This entry looks for the pressure at which ZrTiPd2Sn2 (P-4m2) has a lattice parameter a of 4.4142 Å, within 0.0030 Å. The runs use PBE in CP2K 2026.2. Runs are available only at 0, 2, 4 and 6 GPa.

First run: 4.4812 Å at 0 GPa.

The value so far is too high. It is known that pressure usually shortens the lattice parameters. The next setting is therefore 2 GPa. It gives 4.4569 Å.

A straight line through the last two runs reaches the target at about 5.5 GPa. The nearest available setting is 6 GPa. It gives 4.4128 Å.

The result meets the target within the tolerance. No further runs are needed.